The question is at which pressure the lattice parameter c of Au3Sn (P-6m2) equals 9.3203 Å, to within 0.0070 Å. It is answered by LDA calculations carried out in GPAW. Runs are available only at the following settings: 0, 2.5, 5, 7.5 and 10 GPa.

The initial calculation at 0 GPa yields 9.4593 Å. As pressure usually shortens the lattice parameters, a value that is too high indicates on which side to continue. The next run uses 5 GPa and yields 9.3744 Å.

From a linear estimate the target lies at about 8.2 GPa. At 7.5 GPa, the nearest available setting, the value is 9.3339 Å. Moving further in the same direction, to 10 GPa, gives 9.2983 Å. 7.5 GPa and 10 GPa are neighbouring settings, and the target of 9.3203 Å lies between their results. Neither result is within the tolerance. The closer one is obtained with 7.5 GPa: 9.3339 Å. Linear interpolation between the two results reaches the target at about 8.5 GPa.

The table records each run in the sequence in which it was performed.

```
pressure (GPa),c (Å)
0,9.4593
5,9.3744
7.5,9.3339
10,9.2983
```